It is to be determined at which share of Cd replaced by Mg the effective hole mass of CdSe (zinc blende) reaches 0.45 mₑ, within 0.02 mₑ. This is answered by calculations with LDA in CP2K. Runs are restricted to the settings 0, 25, 50, 75 and 100 %.

Starting at 50 %, the first result is 0.29 mₑ.
The value obtained so far lies below the target. To determine the direction in which to proceed, a run at 100 % is added, and 0.44 mₑ is obtained.
Since 0.44 mₑ, obtained at 100 %, is within the accepted tolerance, 100 % is taken as the result of the search.